# BP (wurtzite): setting the ionisation energy by thickness of a film with (10-10) faces

The question is which thickness of a film with (10-10) faces brings the ionisation energy of BP (wurtzite) to 5.555 eV, within 0.010 eV. Calculations with HSE06@PBE in GPAW answer it. The geometries are r2SCAN-relaxed. The set of possible settings is limited to 8.3, 11, 13.8 and 16.5 Å.

Starting at 16.5 Å yields 5.289 eV. The first setting lay at the edge of the range. The resulting value was too low. The search could only continue in one direction. It continued with 11 Å. The value there is 5.414 eV.

The last step went the right way, but not far enough. The next run goes further, to 8.3 Å. It gives 5.561 eV. The result lies within the tolerance. No further runs are needed.

The runs are collected below. They are listed in the order they were carried out.

| thickness (Å) | ionisation energy (eV) |
|---|---|
| 16.5 | 5.289 |
| 11 | 5.414 |
| 8.3 | 5.561 |